At what share of Sn replaced by Si does the mean nearest-neighbour distance of Ti4PdPt3Sn4 (P-43m) come to 2.541 Å, within 0.004 Å? To answer this, we ran calculations with r2SCAN in VASP at a sequence of settings. The set of settings we were able to run comprises 0, 25, 50, 75 and 100 % and nothing else.

The search opened with a run at 25 %, which gave 2.601 Å.

That was higher than wanted, but one run could not show which way to go, so we probed at 75 % as well and found 2.543 Å.

That is close enough to the target of 2.541 Å, and no further runs were needed.